# Finding a crystal with a chosen density among crystals that contain nitrogen

Among 10 crystals that contain nitrogen, one is sought whose density is 4.63 g/cm³ within 0.20 g/cm³. Calculations with r2SCAN in VASP are run on one candidate after another. The candidates and their known mean atomic mass are as follows.

```
candidate,structure,mean atomic mass (u)
Y3Sc4N7,R-3m,38.90
AlHgNO,Pmma,64.39
Al2GaIn2N5,I-4m2,42.34
TiTa2Nb2N5,P-6m2,66.56
Sc2AlN3,Immm,26.49
Ga5BN6,R3,36.96
B2AsN,Cm,27.64
VWN,Cm,82.93
MgZn3C4N8,R-3m,23.78
AlGaSbN,Pmm2,58.12
```

Earlier results for crystals that contain nitrogen show that those with a higher mean atomic mass mostly have a higher density. We use this to choose the next candidate.

We start with Ga5BN6 and get 5.93 g/cm³. That is too high, so next is a crystal with a lower mean atomic mass. This is B2AsN, at 27.64 u, and it gives 4.49 g/cm³. That matches 4.63 g/cm³ within the tolerance, so this is our crystal.